We sought which of 16 crystals that contain tin has a density of 3.3 g/cm³, within 0.2 g/cm³, calculating the density one candidate at a time with PBE in VASP 6.6.1.

The previously known mean atomic masses of the candidates are collected in the following table.

```
candidate    structure  mean atomic mass (u)
SnPb2O3          P-4m2                 96.85
Sn4H             Pm-3m                 95.17
Sn3Bi2O3         P-3m1                102.76
Zn2Sn5N          P-3m1                 92.29
TaSn       zinc blende                149.83
Pt2SnSe3          R-3m                124.30
Ta2Sn            F-43m                160.20
GeSn2Se3        I4/mmm                 91.16
CsNiSn          P4/mmm                103.44
Sn2F             Pn-3m                 85.47
Sn3O2             R-3m                 77.63
Sn2Br      cubic Laves                105.77
GeSn            I4/mmm                 95.67
NbSnTe4         P6/mmm                120.34
Li2Sn            P-3m1                 44.20
Sn3H2             R-3c                 71.63
```

For crystals that contain tin, earlier results indicate that the density is mostly higher where the mean atomic mass is higher. We use this to guide the choice.

For the first candidate, Pt2SnSe3, the calculation gives 10.1 g/cm³.

Being too high, this led us to a candidate with a lower mean atomic mass, namely Sn3H2 (71.63 u), for which the calculation gives 6.0 g/cm³.

With the result above the target, we turned to Li2Sn, whose mean atomic mass of 44.20 u is lower, and found 3.3 g/cm³.

As this value agrees with 3.3 g/cm³ within the tolerance, this is the crystal sought, and the search ends here.